We look for a mean nearest-neighbour distance of 2.2570 Å, to within 0.0300 Å, among 12 crystals that contain lead, calculating the candidates one by one with MACE-MPA-0 in MACE 0.3.16.

The mean atomic mass of each candidate is already known and is listed below.

| candidate | structure | mean atomic mass (u) |
|---|---|---|
| SnPb3S4 | Pm-3m | 109 |
| Sr2PbO4 | Pbam | 64 |
| SrY4PbO8 | Amm2 | 56 |
| SnPbO3 | Pnma | 75 |
| ZrHf2Pb3O9 | P4/mmm | 81 |
| SiGePb2O8 | Pmmm | 54 |
| SrFePbBi | I4/mmm | 140 |
| Ge3SnPb2 | I-4m2 | 125 |
| Pb2SeS | P2_1/m | 131 |
| NdAuPb | P6_3mc | 183 |
| ZrSnPb2O6 | P4/mmm | 72 |
| Sr2SnPbO6 | I4/m | 60 |

Within crystals that contain lead, earlier results show the mean atomic masses and mean nearest-neighbour distances mostly rising together, with a higher mean atomic mass usually meaning a larger mean nearest-neighbour distance. This is what guides our choice.

For the first candidate, SnPb3S4, the calculation gives 2.9891 Å. Too high, so we move to a lower mean atomic mass and try SiGePb2O8 (54 u). Its result is 1.9596 Å. From the last two results, a straight line reaches the target at a mean atomic mass of about 70 u. We take ZrSnPb2O6 (72 u), the nearest remaining candidate, and get 2.2379 Å. So this is the crystal in question, and no further candidates need to be checked.